**Minimum optical phonon frequency across crystals of space group R3m**

This entry looks for a minimum optical phonon frequency of 50 cm⁻¹, to within 2 cm⁻¹, among 9 crystals of space group R3m, calculating one candidate at a time with PET-OMat-S in UPET.

Earlier calculations already give the bulk modulus of every candidate, listed below.

\begin{tabular}{lr}
\hline
candidate & bulk modulus (GPa) \\
\hline
Sc2AlIn2N5 & 187 \\
Cd7Te5Se2 & 37 \\
ZrHf3CN3 & 238 \\
AlGa4Sb3P2 & 53 \\
NaTiBrN & 67 \\
Be3CdSe2S2 & 66 \\
CoNiMoSi3 & 170 \\
Ga4InN5 & 151 \\
AuSnTeSe & 55 \\
\hline
\end{tabular}

Previous data on crystals of space group R3m link a higher bulk modulus to a higher minimum optical phonon frequency in most cases, and that steers which candidate comes next.

First candidate: NaTiBrN, with a minimum optical phonon frequency of 82 cm⁻¹. With the value too high, Cd7Te5Se2 comes next for its lower bulk modulus of 37 GPa, and it gives 17 cm⁻¹. The linear estimate from the last two results is a bulk modulus of about 52 GPa. Of the crystals left, AlGa4Sb3P2, at 53 GPa, is nearest, and it gives 36 cm⁻¹. A linear estimate from the last two results places the target near a bulk modulus of 65 GPa. The closest remaining candidate is Be3CdSe2S2 (66 GPa), which gives 42 cm⁻¹. The search ends here with no match after four runs. Going by the results so far and the rule that guided the search, the wanted crystal should have a bulk modulus between 66 GPa and 67 GPa, but none of the untried candidates falls in that range. The closest result was for Be3CdSe2S2, at 42 cm⁻¹.